Finding the shear strain between [001] and [010] that gives AgP2 (P2_1/c) a target minimum optical phonon frequency

The task was to determine at which shear strain between [001] and [010] AgP2 (P2_1/c) has a minimum optical phonon frequency of 35.3 cm⁻¹ to within 0.8 cm⁻¹. I answered it with SevenNet-0 runs in SevenNet. I can only run calculations at the following settings: 0, +1.5, +3 and +4.5 %.

I began with a run at 0 %, which gave 45.5 cm⁻¹. Because the first result was too high at the extreme setting, only one side of the range is left to search. I took +3 % next and obtained 37.7 cm⁻¹.

A straight line through the last two runs reaches the target at about +3.9 %. The nearest available setting is +4.5 %, which gave 33.9 cm⁻¹. I found no setting that gives 35.3 cm⁻¹ within the tolerance. The settings +3 % and +4.5 % are adjacent, and their results lie on either side of the target without reaching it. Of the two, +4.5 % comes closest with 33.9 cm⁻¹. Interpolating linearly, the target would be reached at about +3.9 %.